The question addressed here is at which share of Au replaced by Sn the volume per atom of In5Ag4Au3 (Cm) comes to 21.046 Å³, allowing a deviation of 0.100 Å³. Calculations with PBE, run in CP2K, are used to answer it. Calculations in this data set can be run only at 0, 33.3, 66.7 and 100 %, and no intermediate settings are available.

The initial run is made at 100 % and gives 23.903 Å³.

The search began at one end of the settings, where the result turned out too high. Only one direction was left open after that, and the following run, at 33.3 %, gave 22.196 Å³.

The last step went in the right direction but not far enough, so the next run is made further on, at 0 %, and gives 21.070 Å³.

As this lies within the tolerance of the target, the search ended at this point.